**Locating a prescribed density of states near the Fermi level within films that contain silicon**

The aim is to find, among 9 films that contain silicon, one with a density of states near the Fermi level of 0.341 states/eV per atom, within 0.020 states/eV per atom. Candidates are calculated one after the other with PBEsol in VASP. Each candidate has a mean nearest-neighbour distance from earlier calculations. These are listed below.

| candidate | crystal structure | film | mean nearest-neighbour distance (Å) |
|---|---|---|---|
| CoNi2RuSi8(100) | – | 8 Å, Ru at the surface | 2.303 |
| ZrTiSi2(100) | Pmn2_1 | 5.6 Å | 2.485 |
| WSiC2(11-20) | P3m1 | 7.7 Å | 1.889 |
| WMoSi4(100) | C2/m | 8.1 Å | 2.547 |
| BaSi(100) | Cmcm | 5.0 Å | 2.766 |
| Si7C(100) | C2/m | 3.7 Å | 2.173 |
| ZrPtSi2(010) | Pmc2_1 | 13.9 Å | 2.532 |
| Lu2Al2SiGe(100) | Imm2 | 4.0 Å | 2.609 |
| SrHfRu4Si4(010) | C2/m | 4.1 Å | 2.418 |

Earlier results for films that contain silicon show that those with a larger mean nearest-neighbour distance mostly have a higher density of states near the Fermi level. This guides the choice of candidates.

1. First, WMoSi4(100) is calculated. Result: 0.533 states/eV per atom.
2. Since the value is above the target, the search moves to a smaller mean nearest-neighbour distance. CoNi2RuSi8(100), at 2.303 Å, yields 0.450 states/eV per atom.
3. Linear estimate from the last two results: a mean nearest-neighbour distance of about 1.983 Å. The closest remaining candidate is WSiC2(11-20), at 1.889 Å. Result: 0.349 states/eV per atom.

WSiC2(11-20) meets the target of 0.341 states/eV per atom with 0.349 states/eV per atom, after three runs.